Among 10 crystals of space group Pm, the one with a volume per atom of 7.52 Å³ is to be found, to within 0.70 Å³. The candidates are calculated one at a time in UPET with PET-MAD-S 1.6. The following table lists the mean atomic mass of each candidate, which is already known.

```json
[
  {"candidate": "Si2GeN4", "mean atomic mass (u)": 26},
  {"candidate": "Zr3Nb5Si8", "mean atomic mass (u)": 60},
  {"candidate": "Al4In2As5P", "mean atomic mass (u)": 62},
  {"candidate": "Mg2ZnCdO4", "mean atomic mass (u)": 36},
  {"candidate": "Ga5In3C6", "mean atomic mass (u)": 55},
  {"candidate": "TaSi5Ge4C2", "mean atomic mass (u)": 53},
  {"candidate": "MgZnCd6Hg2Te10", "mean atomic mass (u)": 122},
  {"candidate": "Zn4Hg4Te4SeS3", "mean atomic mass (u)": 109},
  {"candidate": "SiC3N4", "mean atomic mass (u)": 15},
  {"candidate": "CuAg5Ge2", "mean atomic mass (u)": 94}
]
```

For crystals of space group Pm, the mean atomic mass and the volume per atom have mostly risen together in earlier results: a higher mean atomic mass went with a larger volume per atom. The next candidate is chosen on this basis.

First, Zr3Nb5Si8 is calculated, and a value of 16.05 Å³ is found. The result lies above the target. For this reason Si2GeN4 is taken next, as its mean atomic mass is lower (26 u). A value of 11.01 Å³ is obtained. This result is too high, so a crystal with a lower mean atomic mass is chosen next: SiC3N4, whose mean atomic mass is 15 u. It gives 7.42 Å³. With this crystal the target is reached, so no further candidates need to be calculated.